Search for the share of Sc replaced by Al that gives YSc5N6 (P2/m) the wanted lattice parameter b

At which share of Sc replaced by Al does the lattice parameter b of YSc5N6 (P2/m) reach 2.97 Å, within 0.01 Å? This was determined with PET-MAD-S 1.6 calculations in UPET. At 0, 40, 60, 80 and 100 %, and at no other setting, runs could be performed.

At 0 %, the initial value is 3.22 Å. The first run was made at one end of the available range, and its result was too high. Only settings on one side of it therefore remain, and the next run uses 40 %, which gives 3.16 Å. Since the previous step helped but fell short, 80 % is tried next and gives 3.03 Å. A linear estimate from the last two points puts the target near 98 %, so the next run is at 100 %, the closest available setting. It yields 2.97 Å. With this value inside the tolerance, the search is complete.